This search looked for a crystal among 12 crystals of space group Cmmm with a formation energy of -1.60 eV/atom, within 0.10 eV/atom. The formation energy was computed one candidate at a time, with r2SCAN in the unnamed plane-wave code. Earlier calculations had given the mean nearest-neighbour distance for each candidate, as shown in the following table.

| candidate | mean nearest-neighbour distance (Å) |
|---|---|
| ZrHfO4 | 2.09 |
| LaCdNiSi | 2.58 |
| SrNi2O3 | 1.98 |
| TaNb | 2.86 |
| TiWO4 | 1.97 |
| AgAu3 | 2.91 |
| AuBiF4 | 2.28 |
| Al14NiPt | 2.72 |
| Ba3Ti2SnO9 | 2.15 |
| In3Sn | 3.31 |
| Ta5W | 2.81 |
| ZrTi3O8 | 1.97 |

For crystals of space group Cmmm, earlier results had shown that a larger mean nearest-neighbour distance mostly went with a higher formation energy. The next candidate was chosen with this in mind. The first candidate was Ba3Ti2SnO9, with a calculated formation energy of -3.09 eV/atom. Since the result was below the target, I moved to a larger mean nearest-neighbour distance and took Al14NiPt (2.72 Å). This gave -0.20 eV/atom. A straight line through the last two results put the target at a mean nearest-neighbour distance of about 2.44 Å. Of the remaining candidates, LaCdNiSi came closest, with 2.58 Å, and it gave -0.52 eV/atom. Since the result was above the target, I moved to a smaller mean nearest-neighbour distance and took AuBiF4 (2.28 Å). This gave -1.67 eV/atom. This identified the crystal that had been sought, so no more candidates were checked.